The search covers 13 crystals of four elements. Its aim is a band gap of 0.631 eV, within 0.100 eV. Each step is one calculation with HSE06 in VASP 6.6.1. Earlier calculations give the volume per atom of each candidate. The table lists these values.

```
candidate,volume per atom (Å³)
AgHgSCl (Pmma),26.80
Zn2Si2AsP3 (C2),19.64
ZnAlNO (Pmc2_1),11.09
Ba2LaRuO6 (P-1),15.51
CuAgSb2S4 (Pmn2_1),22.45
Al3Ga2InP6 (P3m1),21.22
ZnAl4As4S (R3m),22.34
Mg5HgSe2S4 (P3m1),24.35
Ba2ZrTiO6 (P4/mmm),13.71
Al3Ga2InSb6 (P3m1),30.08
CdAu2SnS4 (I-42m),24.19
KNaNb2O6 (Pmma),12.37
Li6PIO5 (F-43m),11.39
```

For crystals of four elements, the volume per atom and the band gap tend to move in opposite directions. A larger volume per atom usually means a smaller band gap. The search uses this pattern. The calculation for ZnAl4As4S comes first. Its band gap is 2.200 eV. The target is lower. Hence AgHgSCl is tried, whose volume per atom is larger at 26.80 Å³. Its value is 2.585 eV. The result for AgHgSCl moved away from the target. This runs against the rule of thumb. So the volume per atom is not all that counts. The search goes on. As the result is too high, the search moves to a larger volume per atom, choosing Al3Ga2InSb6 (30.08 Å³). This gives 0.622 eV. This is the crystal sought. The search stops after three runs.